## Maximum zone-centre phonon frequency without LO shift of crystals that contain lead: search for a target value

Calculations with LDA in SIESTA determine the maximum zone-centre phonon frequency without LO shift of 9 crystals that contain lead, one at a time, until one comes to 191.01 cm⁻¹, within 20.00 cm⁻¹.

For each candidate, the mean nearest-neighbour distance is known from earlier calculations:

```
candidate  structure  mean nearest-neighbour distance (Å)
Sr2HfPbO6       C2/m                                2.139
AgPbB       P6_3/mmc                                2.544
Pb2NCl         P-4m2                                2.488
SnPbSbH         Amm2                                2.676
HgPbS2          R-3m                                2.775
CuPbTe2       P4/mmm                                2.947
ZnPbS2          R-3m                                2.638
GePbC2         P-6m2                                2.027
TaPb2BiO6      Fm-3m                                2.194
```

For crystals that contain lead, earlier results link the mean nearest-neighbour distance to the maximum zone-centre phonon frequency without LO shift: where the mean nearest-neighbour distance is larger, the maximum zone-centre phonon frequency without LO shift is mostly lower. The choice of candidates follows this.

A first calculation for TaPb2BiO6 yields 863.33 cm⁻¹.

This is too high, so a crystal with a larger mean nearest-neighbour distance is next: CuPbTe2, at 2.947 Å. It gives 165.98 cm⁻¹.

With the value too low, the next candidate is HgPbS2, with a smaller mean nearest-neighbour distance (2.775 Å). It yields 250.66 cm⁻¹.

Expected range for the mean nearest-neighbour distance: 2.775 Å to 2.947 Å, from the results so far and the search rule. Target: 191.01 cm⁻¹. No untried candidate falls inside this range. Nearest computed value: 165.98 cm⁻¹, for CuPbTe2.